In this section I look for the biaxial strain in the (0001) plane that brings the mean nearest-neighbour distance of AlGa3O6 (R3) to 1.916 Å, within 0.001 Å, with calculations done in the unnamed plane-wave code at the PBEsol level. Only the settings -0.8, 0, +0.8 and +1.6 % were available for the runs.

The search begins at 0 %, where the result is 1.907 Å. It is known that stretching a crystal usually moves its atoms apart. As the current value was too low, this pointed towards +0.8 %, and that run returned 1.916 Å. As this falls within the allowed deviation from 1.916 Å, the search stopped here, having taken two runs in total.